**AlIn3As2P2 (Cm): finding the biaxial strain in the (100) plane that gives the wanted band gap**

The question is at what biaxial strain in the (100) plane the band gap of AlIn3As2P2 (Cm) reaches 0.305 eV, to within 0.020 eV. It is answered by calculations with LDA in CP2K 2026.2. For reference, the available settings are 0, +1.5, +3 and +4.5 %, and no others.

The first run, at 0 %, gives 0.491 eV. Value too high on the first run, at the limit of the range. With only one side left to try, +3 % is the obvious next step. It returns 0.293 eV. This meets the target of 0.305 eV to within the tolerance, and the search ends.